# Finding the biaxial strain in the (100) plane that gives GaInSbP (Pmm2) a target density

At which biaxial strain in the (100) plane does the density of GaInSbP (Pmm2) come to 5.39 g/cm³, within 0.02 g/cm³? We answer this with PBEsol calculations in Quantum ESPRESSO. Runs are available at -2.4, -1.2, 0, +1.2 and +2.4 % and at no other setting.

We start at 0 % and obtain 5.22 g/cm³.

It is known that stretching a crystal usually lowers its density. As the present result is too low, the search continues with −2.4 % and finds 5.38 g/cm³. The value is close enough to the target, so the search concludes after two runs.